# Finding the strain along [001] under uniaxial stress at which TiAl2Ni (I4/mmm) reaches a target density of states near the Fermi level

At which strain along [001] under uniaxial stress does the density of states near the Fermi level of TiAl2Ni (I4/mmm) reach 0.99 states/eV per atom, within 0.01 states/eV per atom? This question is answered by calculations with PBE in FLEUR. Only the settings 0, +1.5, +3 and +4.5 % can be used in the calculations.

The run at 0 % serves as a starting point and gives 1.04 states/eV per atom.

An initial value above the target, obtained at the limit of the range, left settings on only one side to try. Next was +3 %: 0.99 states/eV per atom. The search ends here after two runs: +3 % gives 0.99 states/eV per atom, which meets the target.